**How to find the strain along [110] under uniaxial stress that gives La2In8Ir (P4/mmm) a wanted volume per atom**

We want to find the strain along [110] under uniaxial stress at which La2In8Ir (P4/mmm) has a volume per atom of 24.623 Å³, allowing 0.020 Å³ either way. Each run is a calculation with PBEsol in VASP. Runs are available at -2, -1, 0, +1 and +2 % and at no other settings.

Starting at 0 %, the calculation returns 24.473 Å³.

It helps to recall that stretching a crystal usually gives it more volume. With the value too low, this points us toward +2 %, which gives 24.677 Å³.

The target lies between the results at 0 % and +2 %, so we try +1 %, which lies between them. It gives 24.580 Å³.

This search does not succeed. The neighbouring settings +1 % and +2 % give results on either side of the target of 24.623 Å³, but both are outside the tolerance. The closer result belongs to +1 %, at 24.580 Å³. Joining the two results with a straight line, we would expect the target at about +1.4 %.